Which strain along [001] under uniaxial stress gives Al2Cu (I4/mcm) a basal-plane product of resistivity and mean free path of 8.346 ×10⁻¹⁶ Ω m², within 0.020 ×10⁻¹⁶ Ω m²? Calculations with r2SCAN, carried out in the unnamed plane-wave code, settle this. Runs can be carried out at -1.2, 0, +1.2 and +2.4 %, and at no other setting.

The search begins at 0 %, which yields 8.521 ×10⁻¹⁶ Ω m². The value so far exceeds the target. To find the direction, a second run is made at -1.2 %, which gives 8.749 ×10⁻¹⁶ Ω m².

A straight line through the last two runs reaches the target at about +0.9 %. The nearest available setting is +1.2 %, which gives 8.479 ×10⁻¹⁶ Ω m². A linear estimate from the last two results points to about +2.4 %. The closest setting that can be used is +2.4 %. It yields 8.334 ×10⁻¹⁶ Ω m². This lies within the tolerance of the target, and the search ends.